## Finding the biaxial strain in the (0001) plane that gives LiNbO2 (P6_3/mmc) a chosen minimum direct gap

The task is to find the biaxial strain in the (0001) plane at which LiNbO2 (P6_3/mmc) has a minimum direct gap of 1.67 eV. A deviation of 0.01 eV is allowed. Each run uses r2SCAN in VASP. The runs are limited to 0, +1, +2 and +3 %.

We begin with 0 %. This gives 1.84 eV.
The first run sits at one end of the available settings. Its value is too high. Settings on one side remain to be tried. Next comes +2 %, with a result of 1.72 eV.
A linear estimate from the last two runs points to about +2.8 %. We take the nearest setting, +3 %. The result is 1.67 eV.
The result agrees with 1.67 eV within the tolerance. The search ends after three runs.